The volume per atom of Al2O3 (R3m) should come to 9.09 Å³, within 0.02 Å³. I searched for the strain along [0001] under uniaxial stress that does this, using PET-MAD-S 1.6+D3(BJ) in UPET 0.3.1. We can only run it at -2.4, -1.2, 0, +1.2 and +2.4 %.

I started at +1.2 %. That gave 9.06 Å³.

We are too low at this point. It is known that stretching a crystal usually gives it more volume. That points to +2.4 %, which gives 9.14 Å³. The search ends without a match. The target of 9.09 Å³ lies between the results for +1.2 % and +2.4 %, which are neighbouring settings. Both miss the tolerance. +1.2 % comes closest, with 9.06 Å³. A line between the two points gives about +1.6 %.